Finding the right share of As replaced by P for a chosen density in GaAs (zinc blende)

We look for the share of As replaced by P that gives GaAs (zinc blende) a density of 4.419 g/cm³, within 0.050 g/cm³. Each run is a GFN1-xTB calculation in tblite. Runs were possible at a fixed set of settings only. These were 0, 25, 50 and 75 %.

At 25 %, the calculation gives 4.701 g/cm³. That is too high. One run does not show which way to go, so we try 75 %. It gives 4.063 g/cm³. A linear estimate puts the target at roughly 47 %. We try 50 %, the nearest setting, and get 4.395 g/cm³. The target is reached, and the search ends after three runs.